We searched for the strain along [11-20] under uniaxial stress that brings the band gap of AlBN2 (P3m1) to 3.96 eV within 0.02 eV, using PBE in FLEUR. All crystal structures had been relaxed with PBEsol before these calculations. Runs are available only at -3, -2, -1 and 0 %.

Starting at 0 %, we obtain 4.16 eV.
Since the first run was already at an end of the range and came out too high, all remaining settings lie on one side. -2 % is next and gives 4.00 eV.
The step helped but fell short. A run further on, at -3 %, gives 3.90 eV.
The search ends without a match. The target, 3.96 eV, lies between the results for the neighbouring settings -3 % and -2 %, yet both miss it by more than the tolerance. -2 % comes closest, at 4.00 eV. Linear interpolation puts the target near -2.4 %.